Which of 12 crystals of two elements has an effective hole mass of 0.84 mₑ, within 0.05 mₑ? The effective hole mass is calculated for one candidate at a time with r2SCAN+D3(BJ) in GPAW. From earlier calculations, the minimum direct gap values are as follows.

| candidate | minimum direct gap (eV) |
|---|---|
| TeI (C2/m) | 1.2 |
| HfS2 (P6_3mc) | 2.2 |
| MgCl2 (CdI2 type) | 6.4 |
| Li2O (antifluorite) | 6.1 |
| GaSe (P6_3mc) | 1.5 |
| KCl (rock salt) | 6.0 |
| RbBr (rock salt) | 5.0 |
| PtO2 (CdI2 type) | 2.3 |
| GaP (R-3m) | 1.6 |
| NaCl (rock salt) | 6.1 |
| Bi2S3 (Pnnm) | 0.8 |
| CuBr (zinc blende) | 0.9 |

Trend from earlier results, limited to crystals of two elements: larger minimum direct gap, mostly larger effective hole mass. Candidates are picked accordingly.

Run 1 is CuBr. Its effective hole mass is 0.63 mₑ. Too low. The next choice is GaSe, whose minimum direct gap is larger at 1.5 eV. It yields 0.31 mₑ. The result for GaSe moved away from the target, against the rule of thumb. Minimum direct gap alone does not decide the outcome. The search continues. To bring the value up, HfS2 is taken next, with a larger minimum direct gap of 2.2 eV. It gives 0.81 mₑ. This crystal meets the criterion, so no further candidates are checked.